To find a substitution energy of 1.0 eV, within 0.2 eV, among 9 indium-doped crystals, we calculate the substitution energy of single candidates in turn, with PBE in the unnamed plane-wave code.

Earlier calculations have already provided the distance to the site's neighbours for all candidates. They are collected in the following table.

```
candidate  crystal structure                                                              defect  mean distance to neighbours (Å)
Tl                       hcp  In-doped, −1% biaxial strain in the (0001) plane, cell of 36 atoms                           3.5140
MgZn2S3                  R3m                                          In-doped, cell of 48 atoms                           2.6139
CaMnF4                I4/mcm                                          In-doped, cell of 24 atoms                           2.4588
LiRh2Si2              P4/mbm                                          In-doped, cell of 30 atoms                           2.7321
TiMn2SnO6                 R3                                          In-doped, cell of 40 atoms                           2.2016
Ag6SnSb                 Pmm2                                          In-doped, cell of 32 atoms                           3.0145
SnPb2Se3               P-3m1                                          In-doped, cell of 24 atoms                           3.0038
Zn2SiSnO6                 R3                                          In-doped, cell of 40 atoms                           2.1322
WSi2                  P6_222                                          In-doped, cell of 27 atoms                           2.7304
```

For indium-doped crystals, earlier results suggest that distance to the site's neighbours and substitution energy mostly move in opposite directions. A candidate with a larger distance to the site's neighbours is therefore likely to have a lower substitution energy, and we choose accordingly. Our first candidate, In-doped Ag6SnSb, has a substitution energy of −0.1 eV. The value lies below the target. Moving to a smaller distance to the site's neighbours, we calculate In-doped LiRh2Si2, whose distance to the site's neighbours is 2.7321 Å, and get 1.1 eV. This is our crystal: In-doped LiRh2Si2 gives 1.1 eV, which meets the target of 1.0 eV. The search took two runs.